For MnFe4B2P (I4/mcm), the aim is to locate the biaxial strain in the (100) plane at which the net spin moment per atom equals 0.988 μB within 0.008 μB. The runs below were done with PBEsol in Quantum ESPRESSO 7.5. Calculations for this entry are available only at -4.5, -3, -1.5 and 0 %.

At 0 %, the starting point, the calculation yields 1.020 μB. Too high at the extreme setting, so the next run moves inward. At -3 % the result is 0.938 μB. Taking a straight line through the previous two runs, the target falls at about -1.2 %, and the closest setting that can be used, -1.5 %, produces 0.987 μB. The answer is therefore -1.5 %, with a value of 0.987 μB, reached in three runs.